Goal: find the share of Y replaced by In at which Y2AsBr3 (P4/mmm) has a density of 4.34 g/cm³, within 0.02 g/cm³. We use MACE-MPA-0 calculations in MACE. The data set covers 0, 25, 50, 75 and 100 % and no other settings.

The first run, at 50 %, gives 4.56 g/cm³. This is too high. One run does not show which way to go, so a second run is made at 75 %. It gives 4.68 g/cm³. A straight line through the last two runs reaches the target at about 4 %. The nearest available setting is 0 %. It gives 4.35 g/cm³. This is within the tolerance. The search ends here.